We seek, among 12 crystals of space group R3c, a crystal whose band gap equals 0.458 eV to within 0.100 eV, calculating the band gap of each candidate in turn with GPAW 26.7.0 using r2SCAN.

Previous calculations have established the formation energy for each candidate, and the table that follows gathers these results.

```
candidate  formation energy (eV/atom)
CsPbF3                          -2.70
CsGeF3                          -2.62
K3NbSe4                         -1.33
NiSnO3                          -1.56
TiRuO3                          -2.21
Au3AsSe3                        -0.08
AlGaS3                          -0.95
HfZnO3                          -2.86
Cu3AsSe3                        -0.12
K3SbSe4                         -1.04
Au3PS3                          -0.10
NaNbO3                          -2.77
```

Earlier results for crystals of space group R3c point to a common trend: where the formation energy is higher, the band gap is mostly smaller. This relation guided the choice of candidates.

The search starts with K3NbSe4, for which the calculation gives 2.039 eV.

As the result exceeds the target, the search turns to a crystal with a higher formation energy, namely Cu3AsSe3 (-0.12 eV/atom), and obtains 0.489 eV.

This crystal is therefore the one that was sought, and the search ended there.